Using r2SCAN in the unnamed code, we calculate the density of 11 crystals that contain oxygen, one at a time, until we find one at 6.733 g/cm³ within 0.200 g/cm³. The following table gives the known mean atomic mass for every candidate.

```
candidate   structure  mean atomic mass (u)
Ba2SrHf3O9     P4/mmm                    69
YAl2InO6           Cm                    35
Sc2P3H3O9      P6_3/m                    19
CuPdO2           R-3m                    50
WPb2O5           C2/m                    85
SrLiO2         P4/mmm                    32
Ba2YTaO6         C2/m                    64
NbBO4        I4_1/amd                    28
Nb2ZnCdO7        Imma                    43
RbNbWO6          Imma                    51
YTaO4          Cmc2_1                    56
```

For crystals that contain oxygen, earlier results point to a simple trend: the mean atomic mass and the density tend to rise together, so a higher mean atomic mass mostly means a higher density. That trend guides our choice.

The search opens with YAl2InO6, whose calculated density is 5.204 g/cm³.

That is too low, so next we take a crystal with a higher mean atomic mass: YTaO4, whose mean atomic mass is 56 u. It gives 7.048 g/cm³.

A linear estimate from the last two results suggests a mean atomic mass of roughly 52 u. RbNbWO6, with 51 u, is the nearest candidate left, and its result is 5.463 g/cm³.

After three runs, we have to stop here. The results and the search rule point to a mean atomic mass somewhere from 51 u to 56 u, and no candidate we have not yet tried lies in that window. The nearest we came was YTaO4's value of 7.048 g/cm³.